# Candidates among crystals that contain germanium for a set minimum direct gap

Which of 12 crystals that contain germanium has a minimum direct gap of 0.74 eV, within 0.04 eV? The minimum direct gap is calculated for one candidate at a time with r2SCAN in VASP. The geometries come from a prior relaxation with rev-vdW-DF2. Known values of mean atomic mass for all candidates:

```
candidate          mean atomic mass (u)
GeBi3SbTe7 (P3m1)                   143
Ge4Se3S (Pmm2)                       70
Mg2CdGeO4 (P4mm)                     37
GeBi2Te2S2 (R3m)                    116
Ge4Se3S (Pmc2_1)                     70
GeBi3SbSe7 (P3m1)                   115
GeBiSbSe4 (Cm)                      103
Mg2GeSnO4 (Cm)                       38
Ge2As2Te5 (P-3m1)                   104
GeSn4Se8S2 (P3m1)                    83
GeBi3SbS7 (P3m1)                     87
GeSnS2 (Pmc2_1)                      64
```

In earlier results on crystals that contain germanium, the minimum direct gap was mostly smaller for those with a higher mean atomic mass. This trend guides the choice. The first calculation, for Ge4Se3S (Pmc2_1), gives a minimum direct gap of 1.18 eV. The value is too high. Moving to a higher mean atomic mass, we take GeBi3SbS7, whose mean atomic mass is 87 u, and obtain 0.76 eV. That matches the target of 0.74 eV, and the search among the crystals stops here.